The volume per atom of Ti (hcp) as a function of the pressure

The question here is at which pressure the volume per atom of Ti (hcp) comes to 16.54 Å³, to within 0.04 Å³. Calculations with AM05 in SIESTA 5.4.2 are used to find it. The settings open to us are limited to 0, 1.5, 3 and 4.5 GPa, so only these can be considered.

The first run, at 1.5 GPa, gives 16.65 Å³. The result is too high. Physics helps with the next choice here: pressure lowers the volume per atom. Following this, we move to 4.5 GPa, which gives 16.28 Å³.

A straight line through the last two runs reaches the target at about 2.4 GPa. The nearest setting available is 3 GPa, which gives 16.45 Å³. No available setting meets the target of 16.54 Å³. It lies between the results for the neighbouring settings 1.5 GPa and 3 GPa, yet both miss it by more than the tolerance. The best we can offer is 3 GPa, which gives 16.45 Å³, and a linear interpolation puts the target at roughly 2.3 GPa.